Among 8 crystals that contain tin, we look for a shear modulus of 24.58 GPa within 3.00 GPa, calculating one candidate after another with MACE-MPA-0 in MACE 0.3.16. Earlier calculations give the mean nearest-neighbour distance of each candidate:

| candidate | structure | mean nearest-neighbour distance (Å) |
|---|---|---|
| CoAgSn8 | C222 | 2.7186 |
| NaLaSn2O6 | Pmm2 | 2.1568 |
| Cu2AgSn | P2_1/m | 2.6763 |
| HfSi2SnO8 | Cmmm | 1.8478 |
| La10Sn6ICl | P-31m | 3.2654 |
| GeSn3O8 | Cmmm | 1.9923 |
| TiSiSn2O8 | Pm | 1.9273 |
| Nb6ZnSn | Pm-3 | 2.6678 |

Among crystals that contain tin, a larger mean nearest-neighbour distance has mostly gone with a lower shear modulus in earlier results, and the search uses this as a guide.

The calculation for HfSi2SnO8, the first candidate, yields a shear modulus of 129.22 GPa.

The result exceeds the target. We move to a larger mean nearest-neighbour distance and take La10Sn6ICl (3.2654 Å), which yields 26.00 GPa.

That meets the target of 24.58 GPa within the tolerance. The search ends here, after two runs.